A screen of tellurium-doped crystals that contain phosphorus for a chosen maximum gap near the Fermi level

Which of 13 tellurium-doped crystals that contain phosphorus has a maximum gap near the Fermi level of 1.4 eV, within 0.1 eV? We calculate the maximum gap near the Fermi level with PBE in VASP, one candidate at a time. Each candidate's distance to the site's neighbours has been calculated before. The values are listed below.

| candidate | crystal structure | defect | mean distance to neighbours (Å) |
|---|---|---|---|
| Al4SbAsP2 | R3m | Te-doped, cell of 32 atoms | 2.707 |
| Al2GaAs2P | P3m1 | Te-doped, cell of 24 atoms | 2.704 |
| Al3InSb2AsP | Pmm2 | Te-doped, cell of 32 atoms | 2.813 |
| AlInAsP | P3m1 | Te-doped, cell of 36 atoms | 2.803 |
| Al2GaBP4 | Pm | Te-doped, cell of 32 atoms | 2.311 |
| Al4Sb3P | P-43m | Te-doped, cell of 32 atoms | 2.763 |
| BP | wurtzite | Te-doped, cell of 36 atoms | 2.204 |
| Al6Sb2As3P | Cm | Te-doped, cell of 36 atoms | 2.758 |
| Ga2InAsP2 | I-4m2 | Te-doped, cell of 30 atoms | 2.726 |
| Al2AsP | P-4m2 | Te-doped, cell of 32 atoms | 2.714 |
| AlIn5P6 | P-4m2 | Te-doped, cell of 24 atoms | 2.892 |
| AlP | wurtzite | Te-doped, cell of 36 atoms | 2.682 |
| Al5AsP4 | I-4 | Te-doped, cell of 40 atoms | 2.697 |

Among tellurium-doped crystals that contain phosphorus, earlier results link distance to the site's neighbours and maximum gap near the Fermi level: those with a larger distance to the site's neighbours mostly have a smaller maximum gap near the Fermi level. This helps us pick.

The search begins with Te-doped Al6Sb2As3P, which gives 0.9 eV.

The result is below the target. Next: a crystal with a smaller distance to the site's neighbours, namely Te-doped AlP (2.682 Å). Result: 1.9 eV.

A straight line through the last two results puts the target at a distance to the site's neighbours of about 2.720 Å. Of the remaining candidates, Te-doped Ga2InAsP2 comes nearest (2.726 Å). It gives 0.4 eV.

From a straight line through the two most recent points, a distance to the site's neighbours of about 2.697 Å is expected to meet the target. Among those left, Te-doped Al5AsP4 (2.697 Å) is nearest, and its result is 1.5 eV.

This crystal meets the target of 1.4 eV. The search ends after four runs.